To identify which of 10 crystals that contain tin reaches a shear modulus of 92.6 GPa within 3.0 GPa, the shear modulus is calculated candidate by candidate with rigid-ion Morse as implemented in LAMMPS 22 Jul 2025.

Values of the volume per atom are available from earlier calculations for all candidates and are collected in the table below.

| candidate | structure | volume per atom (Å³) |
|---|---|---|
| GeSn3O8 | R-3 | 10.53 |
| GeSnO4 | P-42_1m | 10.63 |
| Mg4SiGeSn2O12 | R3 | 10.21 |
| Ti2Sn3O10 | P-42_1m | 11.37 |
| BaSr2Ti2SnO9 | P3m1 | 12.75 |
| GeSnO4 | Cmmm | 10.64 |
| SnSiO4 | C2 | 19.87 |
| ZrSnO4 | Cmmm | 12.38 |
| Sc2SnO5 | Cmcm | 13.37 |
| SrCaSn2O6 | Imm2 | 12.93 |

For crystals that contain tin, it is known from earlier results that the shear modulus is mostly lower where the volume per atom is larger. This relation served as a guide in the search.

1. The search is begun with ZrSnO4, giving 115.8 GPa.
2. To lower the result, a crystal with a larger volume per atom is selected: Sc2SnO5 (13.37 Å³). Its calculation yields 70.7 GPa.
3. A straight-line estimate through the latest two results gives a volume per atom of about 12.89 Å³. Of the candidates not yet calculated, SrCaSn2O6 lies nearest, at 12.93 Å³, and yields 85.0 GPa.
4. The value is too low, and BaSr2Ti2SnO9, having a smaller volume per atom of 12.75 Å³, is therefore examined. It gives 91.2 GPa.

This crystal is therefore the one that was sought, and the search was concluded after four runs.